Which of 13 crystals of space group Pm-3m that contain carbon had a shear modulus of 37 GPa, within 4 GPa? We calculated one candidate after another with SevenNet-0 in SevenNet 0.13.0.

The formation energy of each candidate was known from earlier calculations:

| candidate | formation energy (eV/atom) |
|---|---|
| TaNb3C4 | -0.558 |
| Ti4C3N | -1.166 |
| Nb3VC4 | -0.426 |
| Ti3TaC4 | -0.898 |
| Hf3AlC | -0.653 |
| HfTa3C4 | -0.752 |
| Co3PbC | 0.249 |
| Zr3VC4 | -0.565 |
| Ti3VC4 | -0.792 |
| Hf4C3N | -1.237 |
| ZnCo3C | -0.060 |
| Hf4CN3 | -1.631 |
| Hf3VC4 | -0.719 |

Among crystals of space group Pm-3m that contain carbon, earlier results had shown that the shear modulus was mostly lower where the formation energy was higher. We used this to pick candidates. We started with Nb3VC4, which gave 123 GPa. This was too high, so the next candidate had a higher formation energy: Co3PbC, at 0.249 eV/atom. It gave 35 GPa. It met the target of 37 GPa, so no further crystals were examined.